For 14 crystals that contain tantalum I look for a formation energy of -0.12 eV/atom, allowing 0.03 eV/atom. The formation energy is calculated in UPET with PET-OMat-S, one candidate after another.

I list the mean nearest-neighbour distance of each candidate as found in earlier calculations.

| candidate | structure | mean nearest-neighbour distance (Å) |
|---|---|---|
| TaGaGeC | P3m1 | 2.189 |
| TiTaNb2Ru4 | Amm2 | 2.679 |
| TaNbN2 | P4/mmm | 2.219 |
| Ta2Nb3CN4 | I4/mmm | 2.185 |
| Ta5CrC6 | C2/m | 2.203 |
| TaNb2N3 | P2/m | 2.180 |
| TaNbSbAs2P | Cm | 2.650 |
| TaNb3As2N2 | Cm | 2.363 |
| TaCo4W | P-6m2 | 2.465 |
| TaCrAl10 | P312 | 2.737 |
| TaSiGe | P4/nmm | 2.714 |
| Ta2Mo8Si3Ge3 | C2 | 2.552 |
| TiTaRu2 | P4/mmm | 2.690 |
| Ta4CN | P312 | 2.174 |

I choose candidates with the help of earlier results for crystals that contain tantalum: in these, the mean nearest-neighbour distance and the formation energy mostly rise together, so a larger mean nearest-neighbour distance points to a higher formation energy. Beginning with Ta5CrC6, I get -0.48 eV/atom. That is too low, so I turn to a crystal with a larger mean nearest-neighbour distance: TaNb3As2N2, whose mean nearest-neighbour distance is 2.363 Å. It gives -0.65 eV/atom. The result for TaNb3As2N2 moved away from the target, against the rule of thumb, so mean nearest-neighbour distance is not all that counts. I continue the search. To bring the value up I take TiTaNb2Ru4, whose mean nearest-neighbour distance of 2.679 Å is larger. It yields -0.35 eV/atom. Since the result lies below the target, I choose a candidate with a larger mean nearest-neighbour distance. It is TaCrAl10 (2.737 Å), and the result is -0.13 eV/atom. This is the crystal I was looking for.